We search for the pressure that brings the volume per atom of La2TiPbO6 (R-3) to 14.85 Å³. The tolerance is 0.04 Å³. All runs use PBE in CP2K 2026.2. The settings available for runs are 0, 1.5, 3 and 4.5 GPa, and no others.

First run: at 4.5 GPa, the value is 14.76 Å³. The current value is too low. The next setting follows from physics, because pressure lowers the volume per atom. We choose 1.5 GPa. It yields 15.19 Å³. Since the target falls between the results at 1.5 GPa and 4.5 GPa, 3 GPa comes next. There the value is 14.96 Å³. Neither 3 GPa nor 4.5 GPa gives a result within the tolerance. Their results lie on either side of 14.85 Å³. Of the two, 4.5 GPa comes closer, with 14.76 Å³. A straight line through both results meets the target at about 3.8 GPa.